I want the pressure at which the mean nearest-neighbour distance of TiSnPb2O6 (P4/mmm) reaches 2.114 Å, within 0.003 Å. I calculate it with PET-OMat-S in UPET. Only 0, 5, 10 and 15 GPa can be computed, so I stay with those.

Starting point 0 GPa. Result: 2.158 Å. So far the result is too high. I know that pressure usually brings the atoms closer together. That points to 5 GPa, and there I got 2.138 Å. A linear estimate gives about 11.0 GPa. I take 10 GPa, the nearest setting, and get 2.121 Å. Right way, too small a step. I try 15 GPa, which gives 2.105 Å. The results for 10 GPa and 15 GPa lie on either side of 2.114 Å, and these two settings are neighbours. Both are outside the tolerance, so the search stops here. 10 GPa comes closest, with 2.121 Å. A linear estimate gives 12.2 GPa for the target.

The table lists every run so far, in the order of execution.

```
pressure (GPa)  mean nearest-neighbour distance (Å)
0                                             2.158
5                                             2.138
10                                            2.121
15                                            2.105
```